To find the uniaxial strain along x that gives MgB2 (P6/mmm) a volume per atom of 9.43 Å³ (within 0.02 Å³), I ran a series of PBE calculations in the unnamed plane-wave code. The set of settings is fixed at -3, -2.5, -2, -1.5, -1, -0.5, 0, +1, +1.5, +2, +2.5 and +3 %, and runs outside that set are not possible.

Starting at 0 %, the calculation gives 9.62 Å³.

So far the result is too high, and because stretching a crystal usually gives it more volume, the search moves to -1.5 %. That run gives 9.48 Å³.

A linear estimate based on the last two runs suggests -2.04 %. The closest setting is -2 %, and the calculation there gives 9.43 Å³.

This result is close enough to 9.43 Å³, and the search ends after three runs.